This section asks which share of Se replaced by Te gives Ga2SeS (single layer) a lattice parameter a of 3.77 Å, within 0.01 Å. Each run is a PBE calculation in Quantum ESPRESSO. The choice is restricted to the settings 0, 33.3, 66.7 and 100 %, since runs are possible at these values only.

Our first run is at 0 % and gives 3.72 Å.

With the first run already at an end of the range and its value too low, there was just one direction left to go. Moving that way to 33.3 % gave 3.78 Å.

With the result inside the tolerance around the target of 3.77 Å, the search is complete.

An interpolation between the runs places the exact value of 3.77 Å at roughly 27.8 %.